### Locating a chosen band gap among crystals of space group C2

Which of 15 crystals of space group C2 has a band gap of 5.539 eV, within 0.200 eV? To find out, the band gap is calculated with HSE06@PBE in GPAW for one candidate at a time. Geometries were taken from an earlier relaxation with r2SCAN.

Each candidate's mean atomic mass is known beforehand and appears in the table below.

```
candidate    mean atomic mass (u)
Si3SnO8                        28
ZrSnO4                         46
ZrSi2GeO8                      29
Zn6TeS5                        57
LaTa2AlS8                      65
Mg2Cd2HgTe5                   111
HfSi2GeO8                      36
LaYTa2O8                       60
Si2SnO6                        30
ZnCdHgS3                       79
Si2GeSnO8                      31
Al8Sb4As3P                     60
AlInHgTe2S2                    95
KInP2S7                        40
Ge3SnO8                        39
```

Among crystals of space group C2, a higher mean atomic mass has mostly gone together with a smaller band gap in earlier results, and the search makes use of this. A first calculation, for LaTa2AlS8, yields a band gap of 1.608 eV. This is too low, so a crystal with a lower mean atomic mass comes next: Si3SnO8, with 28 u. It gives 5.508 eV. The crystal sought is therefore this one, found within the tolerance of the target after two runs.